Worked exercise: searching crystals that contain antimony for a given maximum zone-centre phonon frequency without LO shift

Among 12 crystals that contain antimony, one with a maximum zone-centre phonon frequency without LO shift of 633.02 cm⁻¹, within 20.00 cm⁻¹, is to be found. Candidates are calculated one by one with PET-OMat-S in UPET.

We start from known values. The mean nearest-neighbour distance of each candidate has been calculated before, and the table shows the results.

| candidate | structure | mean nearest-neighbour distance (Å) |
|---|---|---|
| MnCoSb6 | C2/m | 2.56 |
| NaFe2Sb2 | I4/mmm | 2.73 |
| AlIn2SbN2 | Imm2 | 2.19 |
| GaIn3Sb2As2 | Pmm2 | 2.69 |
| La2CuRhSb4 | P-4m2 | 2.95 |
| Al6GaSb2As5 | R3m | 2.51 |
| Ni6SbS2 | I4mm | 2.30 |
| In2Au3Sb5 | R3m | 2.73 |
| GaIn4Sb2P3 | Imm2 | 2.63 |
| Gd3SbC | Pm-3m | 2.67 |
| FeRuSb2O6 | R3 | 2.05 |
| Al2Ga2Sb3As | Fmm2 | 2.58 |

Earlier calculations on crystals that contain antimony show that the maximum zone-centre phonon frequency without LO shift mostly decreases as the mean nearest-neighbour distance increases. This rule, which we apply only to crystals that contain antimony, guides the choice.

A calculation for Al2Ga2Sb3As comes first and yields 326.80 cm⁻¹. The value falls short, which points to a crystal with a smaller mean nearest-neighbour distance. For FeRuSb2O6 (mean nearest-neighbour distance 2.05 Å) the calculation yields 620.60 cm⁻¹. We have found the crystal we were looking for, which ends the search.